### Finding a crystal with a target maximum zone-centre phonon frequency without LO shift among crystals that contain phosphorus

Using the unnamed code with r2SCAN, we calculate the maximum zone-centre phonon frequency without LO shift of 12 crystals that contain phosphorus one by one until one comes to 387 cm⁻¹, within 20 cm⁻¹. Earlier calculations give the volume per atom of each candidate:

```
candidate	volume per atom (Å³)
GaInP2 (Pmn2_1)	22.9
Al5AsP4 (I-4)	21.0
NaHgP (P6_3mc)	25.5
Al3PN2 (P3m1)	13.3
Li2PNO2 (Cmc2_1)	9.5
AlGa3As2P2 (R3m)	21.5
AlInAsP (R3m)	24.3
MgSnAsP (I2_12_12_1)	26.3
Al4GaP5 (I-4)	20.5
AlIn2SbP2 (P3m1)	26.9
FeP2 (Pnnm)	12.6
Al3InAsP3 (Pmm2)	22.3
```

In earlier results for crystals that contain phosphorus, the volume per atom and the maximum zone-centre phonon frequency without LO shift mostly moved in opposite directions, with a larger volume per atom matching a lower maximum zone-centre phonon frequency without LO shift. This informs which candidate comes next. First, Al5AsP4: the result is 435 cm⁻¹. To bring the value down, the next candidate has a larger volume per atom. This is Al3InAsP3 at 22.3 Å³, giving 449 cm⁻¹. Contrary to the rule of thumb, the result for Al3InAsP3 is further from the target. So the volume per atom does not fully determine the outcome. The search goes on. Since the value is above the target, we turn to AlInAsP, with a larger volume per atom of 24.3 Å³. It returns 377 cm⁻¹. That meets the target of 387 cm⁻¹ within the tolerance. The search ends here, after three runs.